The question here is simple: which strain along [0001] under uniaxial stress gives Al2GaP3 (P3m1) a band gap of 1.356 eV, to within 0.006 eV? We answer it step by step with PBEsol calculations in VASP 6.6.1. Each calculation has to use one of the settings listed here: 0, +1, +2 and +3 %.

A first run at 0 % returns 1.426 eV.

Our first run sat at one end of the range of settings, and the value it gave was too high. The only way forward is towards the other end, so we try +1 % next and obtain 1.397 eV.

A straight line through the last two runs reaches the target at about +2.4 %. The nearest setting available is +2 %, which gives 1.358 eV.

This is near enough to 1.356 eV, so we stop after three runs.